Here the pressure is varied until the density of SiGe (zinc blende) comes to 3.987 g/cm³, allowing 0.010 g/cm³ either way. Each run is a PBE calculation in CP2K 2026.2. Runs can be set up at 0, 2, 4 and 6 GPa, but not at any setting other than these.

Starting at 0 GPa, the calculation gives 3.801 g/cm³.

Here it helps to recall that pressure raises the density. The value is currently too low, so the next run uses 4 GPa and gives 3.988 g/cm³.

This result is close enough to 3.987 g/cm³, and the search ends after two runs.

Interpolated between the calculated points, the setting for exactly 3.987 g/cm³ is roughly 3.98 GPa.